On the strain along [110] under uniaxial stress required for a specified volume per atom in CaTiO3 (I4/mcm)

The aim is to determine the strain along [110] under uniaxial stress at which the volume per atom of CaTiO3 (I4/mcm) reaches 11.310 Å³ to within 0.010 Å³. The question is addressed through calculations with PBE in VASP 6.6.1. Runs were possible at -3, -2, -1 and 0 % only, and the discussion below is confined to these settings.

At 0 %, the initial calculation yields a value of 11.478 Å³. At −2 %, the calculation gives 11.338 Å³. This setting was selected because the preceding value was too high and because stretching a crystal usually gives it more volume. Proceeding in the same direction, as the last step was insufficient, the next run at −3 % yields 11.268 Å³. The results for the adjacent settings −3 % and −2 % bracket the target of 11.310 Å³, and no setting lies between them. Since neither result is within the tolerance, the search concludes without success. The best available setting is −2 %, which gives 11.338 Å³, while linear interpolation places the target at about −2.4 %.